The density of Cd5SeS4 (Cm) should come to 4.93 g/cm³, within 0.01 g/cm³. Runs with PET-OMAD-S in UPET 0.3.1 search for the biaxial strain in the (010) plane that gives it. We can run at 0, +1, +2 and +3 % only.

Starting at 0 % gives 5.03 g/cm³.

Stretching a crystal usually lowers its density. With the current value too high, the next setting is +1 %, which yields 4.99 g/cm³.

The last step went the right way but not far enough, so the next run goes further, to +2 %: 4.94 g/cm³.

That is close enough to the target of 4.93 g/cm³, and the search stops after three runs.